Search among 15 films with (110) faces for an ionisation energy of 6.779 eV (tolerance 0.100 eV). Each candidate run separately, PBE0@PBE in GPAW. Crystal structures were relaxed with r2SCAN before these calculations. From earlier calculations, band gap is already available for each candidate:

\begin{tabular}{lrrr}
\hline
candidate & crystal structure & film & band gap (eV) \\
\hline
ZnO(110) & zinc blende & 6.4 Å & 3.760 \\
BN(110) & zinc blende & 7.7 Å & 4.619 \\
HfSnS4(110) & Imma & 10.3 Å & 2.709 \\
KCl(110) & CsCl type & 7.9 Å & 6.161 \\
ZrGeTe4(110) & Cmc2\_1 & 3.9 Å & 2.806 \\
Ga2SeS(110) & Pmn2\_1 & 10.4 Å & 2.897 \\
SrSe(110) & rock salt & 11.0 Å & 3.255 \\
SiO2(110) & I-42d & 5.3 Å & 6.809 \\
SiGe(110) & zinc blende & 7.8 Å, H-capped & 2.491 \\
Al2InN3(110) & Cmc2\_1 & 4.9 Å & 2.802 \\
ZnS(110) & zinc blende & 9.5 Å & 4.287 \\
Li2SiO3(110) & Cmc2\_1 & 14.0 Å & 6.584 \\
H4BrN(110) & P-43m & 11.2 Å & 5.681 \\
Ge2N2O(110) & Cmc2\_1 & 14.8 Å & 4.332 \\
CdSe(110) & zinc blende & 10.8 Å & 2.687 \\
\hline
\end{tabular}

For films with (110) faces, earlier results give a trend: where the band gap is larger, the ionisation energy is mostly higher. The choice of candidates follows this.

Start with KCl(110): 6.922 eV. Above target, so smaller band gap next: H4BrN(110), band gap 5.681 eV, gives 6.849 eV. This is the crystal sought. Search closed.